Task: find the pressure at which the volume per atom of MgZnSeS (P3m1) reaches 21.45 Å³, within 0.09 Å³. Calculations use PBEsol in GPAW. Results can be obtained only for 0, 1.5, 3 and 6 GPa.

The first run is at 1.5 GPa. It gives 21.96 Å³.

Current result: too high. From physics, pressure lowers the volume per atom. So the search moves to 3 GPa. Result: 21.49 Å³. This is within the tolerance. The search ends after two runs.